Which pressure gives Li2Te (antifluorite) a density of 3.40 g/cm³ within 0.01 g/cm³? Runs with RPBE in ABINIT answer this. Runs are possible only at 0, 0.5, 1 and 2 GPa.

At 0 GPa the value is 3.27 g/cm³. As pressure raises the density, a value that is too low points to 0.5 GPa. That run gives 3.33 g/cm³. A straight line through the last two runs reaches the target at about 1.08 GPa. The nearest available setting, 1 GPa, gives 3.39 g/cm³. The search is complete after three runs, as this result lies within tolerance.